Calculations with PBEsol in the unnamed code were performed for one candidate at a time, to identify which of 14 crystals of three elements has a minimum optical phonon frequency of 108 cm⁻¹ within 4 cm⁻¹.

Earlier calculations give the following values of the bulk modulus for the candidates.

\begin{tabular}{lrr}
\hline
candidate & structure & bulk modulus (GPa) \\
\hline
In4NiCu & P4/mmm & 84 \\
TaCo6W & P-6m2 & 295 \\
WPbS4 & I4\_1/a & 41 \\
WMoN2 & Pmc2\_1 & 380 \\
TiMoN2 & C2/m & 335 \\
HfMoC & P3m1 & 222 \\
BeCu3Te4 & P-43m & 64 \\
Y3TiN4 & Cmmm & 194 \\
Ti2CuAg & P4mm & 140 \\
Sc6GaN7 & C2/m & 213 \\
W2MoN3 & P-6m2 & 385 \\
AlRh2W & P4/mmm & 262 \\
Pt4SiGe & P4/mmm & 213 \\
ThRb2F6 & P-62m & 45 \\
\hline
\end{tabular}

Among crystals of three elements, a higher bulk modulus has mostly gone with a higher minimum optical phonon frequency in earlier results, and the selection was made accordingly. First, ThRb2F6 was calculated. The result is 46 cm⁻¹. The value lies below the target. AlRh2W, whose bulk modulus is higher at 262 GPa, was calculated next and gives 144 cm⁻¹. A straight line through the last two results puts the target at a bulk modulus of about 182 GPa. Of the remaining candidates, Y3TiN4 (194 GPa) comes nearest and gives 83 cm⁻¹. Linear estimate: a bulk modulus of about 222 GPa. Nearest remaining candidate: HfMoC, with 222 GPa. Result: 129 cm⁻¹. The value lies above the target. Sc6GaN7, whose bulk modulus is lower at 213 GPa, was calculated next and gives 106 cm⁻¹. This crystal meets the criterion, and the search stops here.